### Searching crystals that contain selenium for a target elastic constant C33

We searched 12 crystals that contain selenium for an elastic constant C33 of 73.97 GPa (tolerance 4.00 GPa), calculating one candidate after another with MACE-MPA-0 in MACE 0.3.16.

The table gives the mean nearest-neighbour distance of each candidate, taken from earlier calculations.

```
candidate    structure  mean nearest-neighbour distance (Å)
Mg2ZnCdSe4       I-42m                                 2.55
ZnAlSeN            R3m                                 2.10
Sr3SiSe           P3m1                                 3.12
Pb5Te4Se          R-3m                                 3.24
Sr3GeSe           P3m1                                 3.14
Sr3SnSe           P3m1                                 3.23
Sr2CaSe3         P-3m1                                 3.08
ZnHgTeSe          P3m1                                 2.66
Cd5Te4Se         I-4m2                                 2.83
Hg2Sn2Te3Se     P4/mmm                                 3.06
Zn2SeO           P-4m2                                 2.20
Zn6TeSe2S3        P3m1                                 2.41
```

Earlier results for crystals that contain selenium suggest that the elastic constant C33 is mostly lower where the mean nearest-neighbour distance is larger, and the search uses this as a guide.

First up is Cd5Te4Se: its elastic constant C33 comes out at 43.95 GPa. Below the target, hence a smaller mean nearest-neighbour distance: ZnHgTeSe, with 2.66 Å, gives 74.46 GPa. This is the crystal sought, so the search ends here.